## Screening crystals that contain manganese by Fermi velocity

Using LDA in VASP, we go through 13 crystals that contain manganese one at a time, looking for a Fermi velocity of 3.4 ×10⁵ m/s within 0.1 ×10⁵ m/s. The geometries come from an earlier relaxation with PBE. For each candidate we already know the mean atomic mass, shown in the table below.

```
candidate,mean atomic mass (u)
Mn2CoPd (P4/mmm),68.8
VMnAs2 (P-3m1),63.9
VMnP2 (P-3m1),42.0
MnCoPdPt (Pmm2),103.8
MnZnTeSe (P3m1),81.7
MnFeCoPd (P4mm),69.0
RbMnTe2 (I-4m2),98.9
MnCoNiPd (Pmm2),69.7
MnAu2 (I4/mmm),149.6
MnCrTe2 (R3m),90.5
MnCoNi2 (F-43m),57.8
MnCoCuPd (Pmm2),71.0
TaMn (Cmmm),117.9
```

We can use a trend from earlier results. For crystals that contain manganese, the Fermi velocity is mostly higher where the mean atomic mass is higher. We begin with VMnAs2, which gives 2.5 ×10⁵ m/s. Too low, so we move to a higher mean atomic mass and try MnZnTeSe (81.7 u), which gives 3.5 ×10⁵ m/s. So this is the crystal we wanted, and the search ends here.